For LiC (Immm), we are looking for the pressure that gives a mean nearest-neighbour distance of 1.68 Å within 0.01 Å. Each run is a PET-OMat-S+D3(BJ) calculation in UPET 0.3.1. We can carry out the calculations at 0, 2, 4 and 8 GPa, and at no other settings.

First up is the run at 0 GPa, which gives 1.71 Å. Our current value is too high, and pressure usually brings the atoms closer together. That tells us which side to search, so the next setting was 4 GPa, giving 1.68 Å. We are now within the tolerance of the target, so no further runs are needed. In total the search took two runs.